## Searching crystals that contain selenium for a chosen density

The target is a density of 5.02 g/cm³, with a tolerance of 0.10 g/cm³. There are 8 crystals that contain selenium to choose from. We calculate them one at a time, with rSCAN in VASP 6.6.1.

We already know the mean atomic mass of each candidate. They are shown in the table below.

| candidate | mean atomic mass (u) |
|---|---|
| Hg3SeS2 (P3m1) | 124 |
| Zn3SeS2 (P3m1) | 57 |
| Pb2SeS (P4/mmm) | 131 |
| GeBi2Te2Se2 (R-3m) | 129 |
| Sn2SeS (P4/mmm) | 87 |
| Cd3SeS2 (P3m1) | 80 |
| ReWMoSe9 (P3m1) | 98 |
| Pb5SeS4 (I4/mmm) | 124 |

For crystals that contain selenium, a higher mean atomic mass mostly goes with a higher density. Earlier results show this. It helps us pick the next candidate.

The search starts at ReWMoSe9. There the density is 5.29 g/cm³. The value lies above the target. The next candidate should have a lower mean atomic mass. Sn2SeS has 87 u, and it gives 5.60 g/cm³. The result for Sn2SeS moved away from the target. This goes against the rule of thumb. So the mean atomic mass is not all that counts. We continue the search. Since the result is too high, the next candidate has a lower mean atomic mass. Cd3SeS2 (80 u) gives 5.02 g/cm³. This crystal is the one we wanted. The search ends after three runs.